The target is a minimum direct gap of 1.95 eV ± 0.01 eV for SrTiO3 (cubic perovskite). The biaxial strain in the plane normal to [111] is varied and each setting is evaluated with PBE in the unnamed plane-wave code. Calculations are available only at the following settings: 0, +0.5, +1, +1.5, +2 and +2.5 %.

Starting at +1 %, the calculation returns 2.09 eV. Too high. To determine the trend, a second run is made at +2 %, yielding 1.99 eV.

Taking the last two results as linear gives about +2.40 % for the target. The nearest available setting is +2.5 %, with 1.94 eV. The target of 1.95 eV is thus reached within tolerance after three runs.